Search over strain along [100] under uniaxial stress for a wanted minimum direct gap of ScTaO4 (I-4m2)

For ScTaO4 (I-4m2), the strain along [100] under uniaxial stress was sought at which the minimum direct gap equalled 3.504 eV to within 0.002 eV. The runs used r2SCAN in VASP. The set of settings at which runs could be made was restricted to -3, -1.5, 0, +1.5 and +3 %.

At 0 %, the first run gave 3.500 eV. Being too low, the first result alone did not indicate which way to move. A second run at −3 % gave 3.511 eV. Following a straight line through the last two points, the target was expected at about −1.1 %. The next run, at −1.5 %, gave 3.504 eV. This value was accepted as within the tolerance, which ended the search.

Each run from the steps above appears in the table below, listed in the order of execution.

| strain (%) | minimum direct gap (eV) |
|---|---|
| 0 | 3.500 |
| −3 | 3.511 |
| −1.5 | 3.504 |